Which of 16 crystals that contain selenium has a band gap of 1.62 eV, within 0.08 eV? The band gap is calculated with HSE06@PBE in GPAW, one candidate at a time. All structures were first relaxed with PBEsol. Only then were the listed properties calculated, with a different method. For all candidates the mean atomic mass is known beforehand. The table below gives it.

```
candidate,mean atomic mass (u)
CsKZnSe2 (P-4m2),79.1
Zn3Cd3SeS5 (P3m1),64.4
Zr3HfSe8 (P-43m),90.3
SrZnTeSe (R3m),89.9
Cd5PbSe3S3 (Cm),91.9
SiSe2 (Cc),62.0
Cs2CdSe2O6 (R-3m),57.5
Zn2SeS (P6_3mc),60.4
Mg3Hg5SeS7 (P3m1),86.2
Sn4TeSe2S5 (Cm),76.7
CdPb5Se6 (C2/m),135.2
Cd6Te2SeS3 (Cm),92.1
GePbSeS3 (P1),75.8
Ba3Te2Se (P-6m2),124.4
La4Se3SO2 (Pmc2_1),85.7
PtSn3Se7S (Cm),94.7
```

Earlier data on crystals that contain selenium show a tendency that helps here. Those with a higher mean atomic mass mostly have a smaller band gap, and the next candidate is chosen accordingly.

1. For Zn2SeS, the first candidate, the calculated band gap is 2.63 eV.
2. Because this is too high, we try CsKZnSe2, which has a higher mean atomic mass (79.1 u), and obtain 1.63 eV.

This crystal is the one that was looked for, so the search ends here.